The search is for a crystal among 14 crystals with the zinc-blende structure whose band gap is 0.84 eV within 0.09 eV. Calculations with LDA in GPAW are done for one candidate at a time. All structures were relaxed with PBEsol before these calculations were carried out. Values of mean atomic mass are known in advance for all candidates and are shown below.

| candidate | mean atomic mass (u) |
|---|---|
| NbC | 52 |
| PtSe | 137 |
| GaP | 50 |
| GeC | 42 |
| TaC | 96 |
| HgS | 116 |
| CdTe | 120 |
| ZnTe | 96 |
| MgSe | 52 |
| ZnSe | 72 |
| HgTe | 164 |
| InSb | 118 |
| CuI | 95 |
| BN | 12 |

Earlier results for crystals with the zinc-blende structure indicate that those with a higher mean atomic mass mostly have a smaller band gap, and the choice was guided by this.

1. A first calculation for InSb yields 0.00 eV.
2. As the result is below the target, CuI was chosen next for its lower mean atomic mass (95 u). This gives 0.81 eV.

This is therefore the crystal that was being looked for, with the target of 0.84 eV met within tolerance.